### Screening crystals of space group Pmn2_1 that contain selenium for a wanted band gap

Which of 11 crystals of space group Pmn2_1 that contain selenium has a band gap of 0.779 eV, within 0.080 eV? To answer this, candidates are calculated one after another with PBEsol in VASP 6.6.1.

Earlier calculations provide the formation energy of each candidate, as listed below.

| candidate | formation energy (eV/atom) |
|---|---|
| Ag3AsSe4 | -0.027 |
| Ba2CdHgSe4 | -1.206 |
| GaInSeS | -0.495 |
| InAgSe2 | -0.313 |
| FeSeS | -0.567 |
| MgZnSe2 | -0.927 |
| Ag3PSe4 | -0.073 |
| Hg2SeS | -0.178 |
| Al2SeS | -0.698 |
| ZnBeSe2 | -0.714 |
| Mg2TeSe | -1.006 |

Earlier results for crystals of space group Pmn2_1 that contain selenium show that those with a higher formation energy mostly have a smaller band gap. This was used to guide the choice of the next candidate.

1. For the first candidate, MgZnSe2, the result is 1.814 eV.
2. Because this is too high, we move to a higher formation energy and calculate GaInSeS, whose formation energy is -0.495 eV/atom. This gives 0.884 eV.
3. Too high, so a crystal with a higher formation energy is tried: InAgSe2, at -0.313 eV/atom, which gives 0.000 eV.

The closest result in this search was 0.884 eV for GaInSeS. Based on the rule used and on all results so far, the wanted crystal needs a formation energy between -0.495 eV/atom and -0.313 eV/atom, and none of the remaining candidates has one. The search therefore ends without finding it.